The goal is an effective hole mass of 0.768 mₑ for WMoS4 (P-6m2), with a tolerance of 0.010 mₑ, and the setting we vary is the biaxial strain in the (0001) plane. Each run is a PBEsol+SOC calculation in GPAW 26.7.0. Just so it's clear, the relaxation of the structures was done earlier, with PBE+D3(BJ). The set of possible runs is limited to -2.4, -1.2, 0, +1.2 and +2.4 %.

At 0 %, the first calculation comes out at 0.671 mₑ. That's too low, but one run doesn't tell us which way to go, so we try −2.4 % next. It gives 0.794 mₑ. The target lies between the results at −2.4 % and 0 %, so we try −1.2 %, which sits between them. It gives 0.727 mₑ. Neither −2.4 % nor −1.2 % gives a result within the tolerance of the goal, even though 0.768 mₑ lies between them and they are neighbours. The closer one is −2.4 %, which gives 0.794 mₑ. Interpolating linearly between the two results, we would expect to reach the target at about −1.9 %.